Which of the crystals of space group Immm has the wanted longitudinal speed of sound

There are 15 crystals of space group Immm to choose from. We look for one with a longitudinal speed of sound of 5.6 km/s, within 0.2 km/s, calculating one candidate at a time with PBEsol in VASP.

The following table gives the volume per atom of the candidates. The values come from earlier calculations.

\begin{tabular}{lr}
\hline
candidate & volume per atom (Å³) \\
\hline
Ag5I2Cl3 & 22.86 \\
VPd2 & 13.85 \\
Mg4CdO5 & 10.20 \\
Sr2PdSe3 & 26.27 \\
Sc4InN5 & 11.48 \\
ZrNb2CN2 & 11.29 \\
Y2AlN3 & 12.53 \\
GeSn3O8 & 11.51 \\
Sc3Al2N5 & 10.09 \\
Ga2InN3 & 10.53 \\
Hf2AlSi2 & 16.41 \\
WMo3Si8 & 13.31 \\
VAu2 & 15.89 \\
Mg6SiGe2 & 21.31 \\
Na2LiF3 & 11.01 \\
\hline
\end{tabular}

Among crystals of space group Immm, a larger volume per atom has in earlier results mostly gone together with a lower longitudinal speed of sound. The search draws on this tendency.

We begin with Y2AlN3, which gives 7.6 km/s. Too high a result points to a crystal with a larger volume per atom. The choice is VAu2, with 15.89 Å³. It yields 3.9 km/s. By a linear estimate from the last two results, the target corresponds to a volume per atom near 14.35 Å³. The closest remaining candidate is VPd2 (13.85 Å³), which yields 5.7 km/s. This value is close enough to the target of 5.6 km/s. The search among the crystals ends here.